### Matching a wanted minimum direct gap within a set of crystals of three elements

Here we search 12 crystals of three elements for a minimum direct gap of 1.60 eV, allowing 0.10 eV. The calculations use RPBE+D3 in VASP 6.6.1 and treat one candidate at a time. We take the crystal structures as relaxed earlier with PBE. We already know the mean atomic mass of each crystal, and the table gives these values.

| candidate | structure | mean atomic mass (u) |
|---|---|---|
| Zn2TeS | P3m1 | 72.60 |
| CaPbO2 | Pmma | 69.82 |
| BaCd2As2 | P-3m1 | 102.40 |
| BeAu4O6 | R-3m | 81.17 |
| Mg2ZnO3 | Immm | 27.00 |
| Cs4Br3Cl | Cmmm | 100.85 |
| KInTe2 | I4/mcm | 102.28 |
| BaCd2P2 | P-3m1 | 84.82 |
| KLiBr2 | P4/mmm | 51.46 |
| ZnGeO3 | R-3 | 37.20 |
| Al3AsP2 | P3m1 | 36.30 |
| Li3PSe4 | I-42m | 45.96 |

In earlier results for crystals of three elements, crystals whose mean atomic mass is higher mostly have a minimum direct gap that is smaller. This gives us a reasonable order in which to try the candidates. The first candidate is BaCd2As2, and its minimum direct gap comes out as 0.34 eV. Since the value is too low, the next candidate should have a lower mean atomic mass. We take BeAu4O6, with 81.17 u, which gives 0.57 eV. The result is below the target. We therefore choose a candidate with a lower mean atomic mass, namely KLiBr2 at 51.46 u, and obtain 3.55 eV. A linear estimate gives a mean atomic mass of about 70.90 u. Among the remaining candidates, CaPbO2 comes closest at 69.82 u. It gives 1.59 eV. With this, the target of 1.60 eV is met, and the search among the crystals ends.